## Selection among crystals of four elements by longitudinal speed of sound

Candidates: 9 crystals of four elements. The longitudinal speed of sound of each is calculated in turn with PET-OMat-S in UPET until one reaches 6.577 km/s within 0.070 km/s. Candidate mean nearest-neighbour distances from earlier calculations are tabulated below.

| candidate | structure | mean nearest-neighbour distance (Å) |
|---|---|---|
| Pd4PtRuBi6 | R-3 | 2.81 |
| Si20Ge2SnPb | P1 | 2.39 |
| AlGa5Sb3P3 | R3 | 2.47 |
| GaIn2AsP2 | Cc | 2.47 |
| AlTlAsP | Pmm2 | 2.49 |
| AlCdAsSe | R3m | 2.51 |
| ZrHf4CN4 | R3m | 2.27 |
| LaFePdGe2 | F222 | 2.66 |
| Ga3SbAsP | Cm | 2.46 |

Earlier results for crystals of four elements show that a larger mean nearest-neighbour distance mostly goes with a lower longitudinal speed of sound. This guides the choice among crystals of four elements.

First run: AlTlAsP, giving 4.206 km/s. The result is below the target, so the next candidate has a smaller mean nearest-neighbour distance: Si20Ge2SnPb, at 2.39 Å. It gives 6.624 km/s. This crystal satisfies the requirement, so no further candidates are checked. Total: two runs.